At which biaxial strain in the (0001) plane does ZrSnSeS3 (P3m1) have a band gap of 0.301 eV? A deviation of up to 0.020 eV is accepted. The search uses PBE+D3(BJ) calculations run in VASP. Runs are possible only at the following settings: -3.6, -2.4, -1.2 and 0 %.

A first run at 0 % gives 0.453 eV. Step one took the extreme setting. The value came out too high. This leaves settings on a single side. -2.4 % is chosen next. The result is 0.150 eV. The last two results define a straight line. It meets the target near -1.2 %. The next run is at -1.2 %, the nearest available setting, and gives 0.311 eV. This matches the target of 0.301 eV closely enough. The search ends.